The question: which of 9 films with (110) faces has an ionisation energy of 4.6 eV, within 0.1 eV? We calculate the ionisation energy with LDA in CP2K 2026.2, one candidate at a time. Before these calculations, the crystal structures were relaxed with a different method, PBE.

The table lists the band gap of each candidate, as known from earlier calculations.

```
candidate       crystal structure                    film  band gap (eV)
SnSiO4(110)              I4_1/amd                   7.0 Å           1.46
YN(110)                 rock salt                   6.9 Å           0.97
ZnO(110)              zinc blende                   6.5 Å           1.34
Na4H3F(110)                P4/mmm                  12.0 Å           3.52
Cs2KScCl6(110)              Fm-3m                  11.7 Å           3.52
GaAs(110)             zinc blende                  14.2 Å           0.61
In2SbP(110)                     –  8 Å, Sb at the surface           0.53
TiSnS4(110)                  Imma                   5.1 Å           0.67
NaAlAsI(110)                 Fmmm                   8.8 Å           0.59
```

For films with (110) faces, earlier results suggest a simple rule: a larger band gap mostly means a higher ionisation energy. We follow it here.

First up is In2SbP(110), with an ionisation energy of 4.4 eV. That is too low, so next we take a crystal with a larger band gap: TiSnS4(110), whose band gap is 0.67 eV. It gives 6.1 eV. That is too high, so next we take a crystal with a smaller band gap: NaAlAsI(110), whose band gap is 0.59 eV. It gives 4.5 eV. So this is the crystal we wanted, and the search ends here.